Search over strain along the line at right angles to a shortest lattice vector under uniaxial stress for the target minimum optical phonon frequency of WS2 (single layer)

At which strain along the line at right angles to a shortest lattice vector under uniaxial stress does the minimum optical phonon frequency of WS2 (single layer) reach 279 cm⁻¹, within 1 cm⁻¹? We answer this with PET-OMat-S calculations in UPET. The available runs cover 0, +0.8, +1.6 and +3.2 % and no other settings.

The search begins at +0.8 %, with a result of 285 cm⁻¹. This is too high, and one run does not show which way to move, so the second run goes to 0 %. It gives 288 cm⁻¹. Reversing the direction, we try +1.6 % and get 283 cm⁻¹. A straight line through the last two runs reaches the target at about +2.88 %. The nearest available setting is +3.2 %, which gives 279 cm⁻¹. This value falls within the tolerance, and the search concludes.